The aim here is to find, among 9 crystals of space group Cmcm, one with a volume per atom of 16.5 Å³ to within 0.6 Å³. Each candidate gets its own PBE calculation in VASP 6.6.1, one after the other. Below is the mean atomic mass for every candidate, known before the search starts.

```
candidate  mean atomic mass (u)
Ru                       101.07
PbSe                     143.09
Na2GeO2                   30.12
TiAl                      37.42
TaBiO4                    75.65
PbS                      119.63
AlO2                      19.66
PbTe                     167.40
NaH2                       8.34
```

In earlier results for crystals of space group Cmcm, those with a higher mean atomic mass have tended to show a larger volume per atom, and we use that to choose the next candidate. The first candidate is PbS, and it gives 27.5 Å³. That is too high, so we moved to a crystal with a lower mean atomic mass: Na2GeO2, at 30.12 u. It gives 15.8 Å³. A straight line through the last two results puts the target at a mean atomic mass of about 35.48 u. Of the candidates left, TiAl comes closest, with 37.42 u, and it gives 16.5 Å³. So this is the crystal we were looking for, and the search ends after three runs.